Using the unnamed code with PBEsol, we search for the biaxial strain in the (0001) plane at which the density of Ta5V2SiC6 (R3m) comes to 11.71 g/cm³ within 0.02 g/cm³. We can run calculations at 0, +1, +2 and +3 %, and at no other settings.

At +3 %, the starting point, the result is 11.32 g/cm³.

So far the value is too low. Since stretching a crystal usually lowers its density, the next run moves to the side that this points to, with +2 %, and gives 11.43 g/cm³.

A straight line through the last two runs reaches the target at about -0.5 %. The nearest available setting is 0 %, which gives 11.71 g/cm³.

This meets the tolerance, and the search ends here, having taken three runs in total.